This memo describes a search for the biaxial strain in the (010) plane at which Co3NiSi8 (Cmmm) has an in-plane stress of 1.7 GPa, with a tolerance of 0.3 GPa. The calculations use PBE in VASP. Only the following settings can be evaluated: -1.6, -0.8, +0.8 and +1.6 %.

At +1.6 %, the initial run gives 3.2 GPa. The value so far is too high. Since more stretching needs more tensile stress, the next run uses -0.8 %, which gives -1.6 GPa. The linear estimate based on the last two runs is approximately +0.85 %. The closest setting that can be used is +0.8 %, and it yields 1.6 GPa. This is within the tolerance of the target, and the search ends.